Finding a target band gap among crystals that contain tellurium

The task is to find a crystal with a band gap of 1.572 eV, within 0.070 eV. There are 11 crystals that contain tellurium to choose from. We calculate them one by one with EV93 in VASP 6.6.1. The crystal structures were relaxed beforehand with r2SCAN.

The mean atomic mass is already known for every candidate. The table lists it.

```
candidate           mean atomic mass (u)
Tl2TeS4 (I4/m)                     94.94
ZnCd4Te3Se2 (R3m)                 105.58
Zn2CdHgTe4 (R3m)                  119.27
MgHgTe2 (I-42d)                   120.02
ZnCuAgSnTe4 (Aem2)                108.24
In2TeS4 (I4/m)                     69.35
ZnCuAgSnTe4 (I-4)                 108.24
Zn2CdTe3 (P3m1)                   104.33
Cd4HgTe3Se2 (R3m)                 119.10
Mg2AlCuTe4 (I-42m)                 81.19
CdCu2SnTe4 (P1)                   108.58
```

We choose the next candidate with a rule from earlier results. For crystals that contain tellurium, the band gap is mostly smaller when the mean atomic mass is higher. The first candidate is Cd4HgTe3Se2. Its band gap comes out as 0.487 eV. The value is below the target. Next comes Tl2TeS4, whose mean atomic mass is lower at 94.94 u. The result is 1.206 eV. The straight line through the last two results reaches the target at a mean atomic mass of about 82.64 u, and Mg2AlCuTe4 (81.19 u) is closest among those left. It gives 1.871 eV. No crystal was found. The wanted mean atomic mass lies between 81.19 u and 94.94 u, judging by the results and the rule that guided the search. The untried candidates all fall outside this range. The closest was Mg2AlCuTe4, with 1.871 eV.